We looked for the pressure at which TiNbCu3 (I4mm) has a lattice parameter c of 14.48 Å, to within 0.01 Å, using PET-OMat-S in UPET. The possible settings were 0, 1.5, 3 and 4.5 GPa, and runs were restricted to these.

The search began at 0 GPa. The result was 14.56 Å. Because pressure usually shortens the lattice parameters and the last result was too high, the next setting followed directly: 1.5 GPa. Its run gave 14.52 Å.

From a linear estimate through the last two runs, the target lay at about 3.0 GPa. We ran the nearest available setting, 3 GPa, and got 14.48 Å. With that, the target was met and the search was closed.